Finding the biaxial strain in the (111) plane at which BaCaTi2O6 (Fm-3m) reaches a target in-plane stress

We look for the biaxial strain in the (111) plane at which BaCaTi2O6 (Fm-3m) has an in-plane stress of -3.3 GPa. A difference of 0.6 GPa is allowed. The runs use r2SCAN+SOC in the unnamed code. We can only run the calculation at -1.5, -0.75, +0.75 and +1.5 %. No other settings are available.

We start at +1.5 %. The result is 5.6 GPa. With the value too high, and knowing that more stretching needs more tensile stress, we choose +0.75 %. This run gives 2.9 GPa. A straight line through the last two runs reaches the target at about -0.97 %. The nearest available setting is -0.75 %. It gives -3.0 GPa. This meets the target. The search is over after three runs.